Candidates are 10 crystals of space group Cc. Want band gap at 3.59 eV, within 0.10 eV. r2SCAN in the unnamed code, one at a time. Mean nearest-neighbour distance of the candidates, from earlier calculations:

```
candidate,mean nearest-neighbour distance (Å)
Ni3PdGe4,2.367
ThPbI5Br,3.031
ZnSnSbP,2.487
Si3Sn3N8,1.802
ZrSi3Ge2N8,1.771
HfSi3Ge2N8,1.769
ThPbI2Br4,2.931
Si3GeSn2N8,1.780
Si3Ge3N8,1.755
NiPd3Ge4,2.446
```

Among crystals of space group Cc, earlier results link a larger mean nearest-neighbour distance to a smaller band gap in most cases. The choice follows this.

Run 1 is ThPbI2Br4. Its band gap comes out at 3.26 eV. This is below the target, so a crystal with a smaller mean nearest-neighbour distance is next: NiPd3Ge4, with 2.446 Å. It gives 0.00 eV. NiPd3Ge4 moved away from the target, against the rule of thumb. So mean nearest-neighbour distance is not all that counts. Search continues. Under target, so smaller mean nearest-neighbour distance next. Candidate Si3Ge3N8, mean nearest-neighbour distance 1.755 Å. Result: 3.88 eV. From the last two results, a straight line points to a mean nearest-neighbour distance of about 1.807 Å. Ran Si3Sn3N8 (1.802 Å): 1.89 eV. Under target, so smaller mean nearest-neighbour distance next. Candidate HfSi3Ge2N8, mean nearest-neighbour distance 1.769 Å. Result: 3.54 eV. So this crystal meets the target of 3.59 eV. Search finished after five runs.